**Which biaxial strain in the (001) plane gives MgSO4 (Cmcm) the band gap I wanted**

Here the goal is a band gap of 6.65 eV for MgSO4 (Cmcm), to within 0.01 eV, by adjusting the biaxial strain in the (001) plane. I did the calculations with r2SCAN in VASP. I can only run the calculations at -1.5, -1, -0.5 and 0 %, so the answer has to come from one of those settings.

First I tried −1 %. That gives 6.74 eV. That is too high, and one run doesn't tell me which way to go, so I made a second run at −0.5 %. It gives 6.70 eV.

A linear estimate from the last two runs gives roughly +0.12 %, so the next run was at 0 %, the closest I can do, with 6.65 eV. Since this is within the tolerance, I ended the search here.

I've put every run from above into the table below, in chronological order.

| strain (%) | band gap (eV) |
|---|---|
| −1 | 6.74 |
| −0.5 | 6.70 |
| 0 | 6.65 |